Calculations with PET-OMAD-S in UPET were used to find the strain along [010] under uniaxial stress that brought the mean nearest-neighbour distance of PdPt3Ge4 (Pm) to 2.491 Å, within 0.001 Å. Only the settings -2, -1, 0, +1 and +2 % were available for runs.

The first run, at +1 %, gave 2.484 Å.

Since the value was too low and one run gave no direction, the next run was placed at 0 %. Result: 2.486 Å.

A straight line through the last two runs reached the target at about -2.5 %. The nearest available setting was -2 %, which gave 2.491 Å.

This result was close enough to the target of 2.491 Å, within the tolerance, and the search was finished.